To find which of 12 crystals that contain aluminium reaches a minimum direct gap of 4.1 eV (within 0.1 eV), candidates were run one by one with PBE+D3 in Quantum ESPRESSO 7.5. The table below lists the mean nearest-neighbour distance of each candidate, taken from earlier calculations.

| candidate | mean nearest-neighbour distance (Å) |
|---|---|
| AlP (zinc blende) | 2.372 |
| AlInP2 (P3m1) | 2.434 |
| AlN (zinc blende) | 1.899 |
| LaAl2BiO6 (I-42m) | 2.029 |
| AlN (wurtzite) | 1.895 |
| Al4Se3S (P3m1) | 2.426 |
| Al4P3N (P-43m) | 2.126 |
| AlB3As4 (Pmm2) | 2.013 |
| AlP (wurtzite) | 2.370 |
| Al2GaN3 (P3m1) | 1.904 |
| Al2SbAs (P3m1) | 2.529 |
| InAlN2 (P3m1) | 1.958 |

As earlier results for crystals that contain aluminium show, a larger mean nearest-neighbour distance usually means a smaller minimum direct gap. Candidates are chosen with this in mind. The first candidate is LaAl2BiO6, and its minimum direct gap comes out as 2.6 eV. Next, AlN (wurtzite), picked for its smaller mean nearest-neighbour distance of 1.895 Å because the last value was too low. It returns 4.1 eV. The crystal meets the requirement, so no further candidates are checked. Total: two runs.